Target: an ionisation energy of 5.27 eV, within 0.07 eV, among 13 sheets that contain gallium. Each candidate is calculated separately with PBE+D3(BJ) in GPAW 26.7.0.

The mean nearest-neighbour distance of each candidate, known from earlier calculations, is listed below.

```
candidate,form,mean nearest-neighbour distance (Å)
Ga5InTe6,single layer,2.591
GaTe,4 layers,2.564
GaIn2Se3,2 layers,2.561
GaSe,3 layers,2.468
GaInTeSe,single layer,2.635
GaTeCl,single layer,2.362
Ga3InSe2S2,2 layers,2.421
GaInTe2,single layer,2.691
GaInSeS,"turned 180°, Se over a hollow",2.513
Ga2TeSe,4 layers,2.518
Ga2SeS,single layer,2.420
AlGaCl6,single layer,2.343
Ga2In4TeSe5,2 layers,2.598
```

Trend for sheets that contain gallium from earlier results: larger mean nearest-neighbour distance, mostly lower ionisation energy. The search follows this trend.

Run 1: Ga2TeSe, ionisation energy 4.72 eV.

The result is too low. GaSe, with a smaller mean nearest-neighbour distance of 2.468 Å, follows and gives 5.30 eV.

This is within the tolerance of the target, so this crystal is the one sought.